Dependence of the volume per atom of HfWO5 (Pmn2_1) on pressure

The pressure at which the volume per atom of HfWO5 (Pmn2_1) reaches 13.87 Å³, within 0.06 Å³, is sought by calculations with PET-MAD-S 1.6 in UPET. Runs are restricted to 0, 4, 8 and 16 GPa.

The first run, at 0 GPa, gives 14.23 Å³.

The value obtained so far is too high. Since pressure lowers the volume per atom, 8 GPa was run next, and 13.60 Å³ was obtained.

From a straight line through the two most recent results, the target is expected near 4.6 GPa. At 4 GPa, the closest available setting, 13.90 Å³ is obtained.

The tolerance is met, and the search is concluded after three runs.